Task: find which of 14 films with (010) faces has an electron affinity of 4.0 eV, within 0.1 eV. Electron affinity is calculated one candidate at a time with PBE in VASP. Before the calculations, each structure was relaxed with PBEsol. Earlier calculations provide the following band gaps for the candidates.

| candidate | crystal structure | film | band gap (eV) |
|---|---|---|---|
| SiO2(010) | Pna2_1 | 7.1 Å | 3.64 |
| NaLiS2(010) | C2/m | 9.2 Å | 1.36 |
| AlGa2As3(010) | Imm2 | 6.0 Å | 0.24 |
| LiAuTe4(010) | P2/c | 8.8 Å | 0.67 |
| Ta2O5(010) | Pmmn | 19.5 Å | 1.04 |
| GeSn4Te2S3(010) | R3m | 8.3 Å | 0.81 |
| Mg5Se2S3(010) | Cm | 6.1 Å | 2.81 |
| PdSeS(010) | P2_12_12_1 | 8.6 Å | 0.17 |
| AlGa2In3As3P3(010) | Cm | 18.3 Å | 0.83 |
| Mg3Cd2O5(010) | Immm | 6.7 Å | 1.68 |
| AlInO3(010) | Cc | 12.1 Å | 2.16 |
| SrSiN2(010) | P2_1/c | 10.9 Å | 2.08 |
| Si2N2O(010) | Cmc2_1 | 8.3 Å | 3.02 |
| SiGeSnN4(010) | P2_1/m | 7.8 Å | 0.30 |

Among films with (010) faces, a larger band gap has mostly gone with a smaller electron affinity in earlier results. The search uses this to choose candidates.

1. Candidate one, PdSeS(010), yields 4.6 eV.
2. AlGa2In3As3P3(010) follows, chosen for its larger band gap of 0.83 eV. Result: 4.0 eV.

With this result inside the tolerance, this crystal is the answer. The search ends.